The aim is to find, among 8 films that contain tellurium, a crystal whose electron affinity is 3.46 eV to within 0.02 eV. The electron affinity was computed with WC in Quantum ESPRESSO, one candidate at a time. Before these calculations, the structures were relaxed with a different method, PBEsol.

The table below gives the band gap for each candidate, as obtained in earlier calculations.

| candidate | crystal structure | film | band gap (eV) |
|---|---|---|---|
| PbTe(010) | – | 8 Å, Te at the surface | 0.545 |
| MgCdTeS(11-20) | – | 8 Å, Te at the surface | 1.328 |
| Pb2TeS(010) | – | 8 Å, S at the surface | 0.530 |
| Zn3Te2Se(10-10) | – | 11 Å, Se at the surface | 1.500 |
| Zn3Te2S(10-10) | – | 11 Å, S at the surface | 1.332 |
| Zn4TeSe2S(11-20) | P3m1 | 10.0 Å | 1.649 |
| ZnTe(10-10) | – | 11 Å, Te at the surface | 1.673 |
| Pb2TeSe(010) | – | 8 Å, Se at the surface | 0.490 |

Among films that contain tellurium, a larger band gap mostly goes with a smaller electron affinity, according to earlier results. This guides which candidate to try next.

For the first candidate, Pb2TeSe(010), the calculation yields an electron affinity of 4.36 eV.

Too high a value calls for a larger band gap. The next candidate is ZnTe(10-10), at 1.673 eV, and it gives 3.46 eV.

This crystal is the one we were looking for, and the search ends here.